This memo tracks a search through 10 crystals of three elements for an effective hole mass of 2.199 mₑ, within 0.080 mₑ. Each candidate is run separately with PBE in the unnamed plane-wave code. We already have the minimum direct gap of every candidate from earlier calculations. The table sums it up.

```
candidate,structure,minimum direct gap (eV)
Sr2CaCl6,I4/mmm,4.5
MgZnO2,P-4m2,1.9
GeSnC14,P-4m2,1.9
TiZnO3,Pna2_1,2.8
Al2AsP,Cm,1.8
HfSnO4,P-3m1,2.1
KSn2Cl5,I4/mcm,3.1
LaScO3,I4/mcm,3.3
SrPb2F6,I4/mmm,4.5
LiAgO,P-42m,0.8
```

Within crystals of three elements, the effective hole mass is mostly larger when the minimum direct gap is larger, based on earlier results. We lean on that here.

We start with KSn2Cl5. Its effective hole mass is 1.691 mₑ. The result is below target, so a larger minimum direct gap is called for. LaScO3 has 3.3 eV and comes out at 0.804 mₑ. LaScO3 moved us further from the target, contrary to the rule of thumb. So minimum direct gap alone does not decide it, and we continue. We fell short, so the next pick has a larger minimum direct gap. That is Sr2CaCl6, with 4.5 eV, giving 2.239 mₑ. This crystal fits the requirement, which wraps up the search after three runs.